### Search over share of Sc replaced by Y for a target volume per atom of Sc2AsTe (R-3m)

Calculations with MACE-MPA-0, performed in MACE, were used to establish at which share of Sc replaced by Y the volume per atom of Sc2AsTe (R-3m) came to 25.2 Å³ within a tolerance of 0.2 Å³. Only the settings 0, 33.3, 50, 83.3 and 100 % were accessible to the calculations.

The search began at 83.3 %, where the result was 26.4 Å³. The value was above the target. To establish the direction of change, a second run was made at 100 %, and it gave 27.0 Å³.

Drawing a straight line through the two most recent results gave an estimate of about 50 %. At 50 %, the nearest setting available, the value was 25.1 Å³. This value satisfied the tolerance set for the target, and the search finished after three runs in total.

The table below lists each of these runs in the order in which it was performed.

| share replaced (%) | volume per atom (Å³) |
|---|---|
| 83.3 | 26.4 |
| 100 | 27.0 |
| 50 | 25.1 |